The target is an ionisation energy of 4.270 eV within 0.100 eV. Candidates are 14 films with (11-20) faces, calculated successively with LDA in SIESTA. Structures were relaxed beforehand with PBEsol.

Earlier calculations give the band gap of each candidate:

| candidate | crystal structure | film | band gap (eV) |
|---|---|---|---|
| Al2AsP(11-20) | R3m | 7.9 Å | 1.2 |
| CaAlAs(11-20) | P3m1 | 7.9 Å | 0.3 |
| AlGaInAs3(11-20) | P3m1 | 6.2 Å | 0.3 |
| Zn3SeS2(11-20) | R3m | 3.9 Å | 3.4 |
| AlIn2Sb3(11-20) | P3m1 | 9.1 Å | 0.8 |
| Li4CuAuSb2(11-20) | R3m | 9.0 Å | 0.1 |
| Zn2SeS(11-20) | R3m | 5.8 Å | 2.3 |
| AlGaHgO4(11-20) | R3m | 4.7 Å | 1.8 |
| Zn3BeSeS3(11-20) | R3m | 9.4 Å | 2.5 |
| In3Sb2As(11-20) | P3m1 | 6.8 Å | 0.3 |
| Hf2CoAuSn2(11-20) | R3m | 4.4 Å | 0.2 |
| AuGe2SbTe5(11-20) | P3m1 | 4.2 Å | 0.4 |
| AlGaIn2Sb4(11-20) | P3m1 | 6.7 Å | 0.6 |
| TiSiC2(11-20) | R3m | 7.9 Å | 0.6 |

Earlier results for films with (11-20) faces show that a larger band gap mostly goes with a higher ionisation energy, which guides the choice. We start with Zn3SeS2(11-20), whose ionisation energy comes out as 6.249 eV. The value is too high. Al2AsP(11-20), with a smaller band gap (1.2 eV), gives 5.571 eV. This is too high, so a crystal with a smaller band gap follows: Li4CuAuSb2(11-20) (0.1 eV), giving 3.434 eV. Too low. A larger band gap is needed, so AlIn2Sb3(11-20) (band gap 0.8 eV) is calculated, giving 4.762 eV. Since the value lies above the target, we turn to CaAlAs(11-20), whose band gap is smaller at 0.3 eV. It gives 3.248 eV. To raise the result, the next candidate has a larger band gap: TiSiC2(11-20) at 0.6 eV, yielding 4.239 eV. This crystal fulfils the requirement, and the search is complete after six runs.